This study searches among 12 crystals of three elements for one with a minimum direct gap of 3.930 eV, to within 0.100 eV, calculating candidates one by one with PBEsol in VASP 6.6.1.

For each candidate, the volume per atom has been computed before. The following table lists these values.

| candidate | volume per atom (Å³) |
|---|---|
| Zn2CdTe3 (C222) | 26.8 |
| AlCuSe2 (P6_3/mmc) | 21.7 |
| Ga7BN8 (Pm) | 10.5 |
| Ca2GeO4 (I4/mmm) | 11.6 |
| ZnPdP4 (Pc) | 16.7 |
| Li2Ge2O5 (Ccc2) | 12.6 |
| LiAlO2 (P6_3/mmc) | 9.8 |
| ScTaO4 (C2/m) | 13.6 |
| GaBiO3 (Imma) | 11.7 |
| ScAlN2 (Pca2_1) | 11.7 |
| MgZn3S4 (R3m) | 20.0 |
| Y3GaN4 (P-4m2) | 16.0 |

In earlier results for crystals of three elements, candidates with a larger volume per atom have mostly had a smaller minimum direct gap. This is used here to narrow the choice. The first calculation, for ScAlN2, yields a minimum direct gap of 1.446 eV. The result lies below the target, so the next choice is LiAlO2, with a smaller volume per atom of 9.8 Å³. This gives 3.908 eV. This crystal meets the requirement, and the search is complete after two runs.